Looking through crystals of space group P-43m for a given minimum optical phonon frequency

Here 10 crystals of space group P-43m are checked one at a time for a minimum optical phonon frequency of 34 cm⁻¹, to within 8 cm⁻¹, using PBEsol in Quantum ESPRESSO.

Here is the volume per atom of each candidate, from earlier calculations.

\begin{tabular}{lr}
\hline
candidate & volume per atom (Å³) \\
\hline
Al3BN4 & 9.2 \\
GaIn3P4 & 23.9 \\
Rb4TiSe4 & 35.3 \\
NbCu3Se4 & 21.6 \\
GaAl3N4 & 10.7 \\
Si3P4 & 18.2 \\
Ga4As3P & 22.0 \\
Ga3InSb4 & 29.9 \\
Au4SO & 20.0 \\
Hf3SnO8 & 11.0 \\
\hline
\end{tabular}

We can use a trend seen before in crystals of space group P-43m: a larger volume per atom mostly comes with a lower minimum optical phonon frequency. It points to the next candidate. First up is Si3P4, with a minimum optical phonon frequency of 142 cm⁻¹. The last result sits above the target. Next comes GaIn3P4, with its larger volume per atom of 23.9 Å³, and it gives 64 cm⁻¹. Since the result is too high, we turn to Ga3InSb4, which has a larger volume per atom (29.9 Å³). It gives 43 cm⁻¹. Drawing a straight line through the last two results, the target should lie near a volume per atom of 32.5 Å³. The closest remaining candidate is Rb4TiSe4 (35.3 Å³), which gave 28 cm⁻¹. This is the one. No further candidates are needed.